We have 9 films that contain tantalum and want the one whose density of states near the Fermi level is 0.302 states/eV per atom, within 0.020 states/eV per atom. Each candidate gets its own PBE calculation in VASP, one after another. Each candidate's mean nearest-neighbour distance is already known from earlier calculations, and the table below lists them:

```json
[
  {"candidate": "TaSiC2(11-20)", "crystal structure": "P3m1", "film": "9.7 Å", "mean nearest-neighbour distance (Å)": 1.919},
  {"candidate": "TaCoSb(110)", "crystal structure": "half-Heusler", "film": "4.2 Å", "mean nearest-neighbour distance (Å)": 2.425},
  {"candidate": "TaMo(010)", "crystal structure": "Cmmm", "film": "7.0 Å", "mean nearest-neighbour distance (Å)": 2.754},
  {"candidate": "TiTaSi4(010)", "crystal structure": "Amm2", "film": "3.6 Å", "mean nearest-neighbour distance (Å)": 2.474},
  {"candidate": "TaAlW2(010)", "crystal structure": "–", "film": "9 Å, Al at the surface", "mean nearest-neighbour distance (Å)": 2.693},
  {"candidate": "TaNb3N4(11-20)", "crystal structure": "P-6m2", "film": "4.5 Å", "mean nearest-neighbour distance (Å)": 2.032},
  {"candidate": "TaMoN(100)", "crystal structure": "P4/nmm", "film": "6.2 Å", "mean nearest-neighbour distance (Å)": 2.102},
  {"candidate": "Ta2Nb3C5(001)", "crystal structure": "–", "film": "11 Å, Ta at the surface", "mean nearest-neighbour distance (Å)": 2.178},
  {"candidate": "Ti3Ta(10-10)", "crystal structure": "–", "film": "11 Å, Ta at the surface", "mean nearest-neighbour distance (Å)": 2.626}
]
```

What guides the choice is a trend in earlier results for films that contain tantalum: where the mean nearest-neighbour distance is larger, the density of states near the Fermi level is mostly higher too.

We start with Ti3Ta(10-10), and its density of states near the Fermi level comes out as 1.294 states/eV per atom.

The value lies above the target. A crystal with a smaller mean nearest-neighbour distance should help, so TaSiC2(11-20) (1.919 Å) is next, giving 0.309 states/eV per atom.

With that result, close to 0.302 states/eV per atom, this crystal is the one the search was looking for.